Searching over share of N replaced by C for a target mean nearest-neighbour distance in TaNbN2 (Pm)

The task is to find the share of N replaced by C at which TaNbN2 (Pm) has a mean nearest-neighbour distance of 2.1176 Å. A result within 0.0040 Å counts. We use r2SCAN in VASP. Our choice is limited to 0, 16.7, 66.7, 83.3 and 100 %. Any other setting is outside what we can compute.

Run one, at 100 %, gives 2.1513 Å. The first run sat at the edge of the available settings. Its result was too high, so every remaining candidate lies on one side. We try 83.3 % and get 2.1360 Å. From a straight line through the last two results, we expect the target near 63 %. The nearest setting on offer is 66.7 %. There we get 2.1186 Å. This is within the tolerance, and the search ends. In total we made three runs.